### Setting the c-axis Drude plasma energy of AlCo (CsCl type) by varying the share of Co replaced by Rh

At which share of Co replaced by Rh does the c-axis Drude plasma energy of AlCo (CsCl type) reach 4.03 eV, within 0.05 eV? Runs with PBE in VASP 6.6.1 answer this. The available settings are 0, 33.3, 66.7 and 100 %. No other setting can be run.

A first run at 33.3 % yields 4.14 eV. The value is too high. One run gives no direction, so the next run is at 0 %, giving 3.91 eV. No available setting meets the tolerance. The target of 4.03 eV falls between the results of the adjacent settings 0 % and 33.3 %, with 33.3 % the closer at 4.14 eV. By linear interpolation the target would be reached at about 17 %.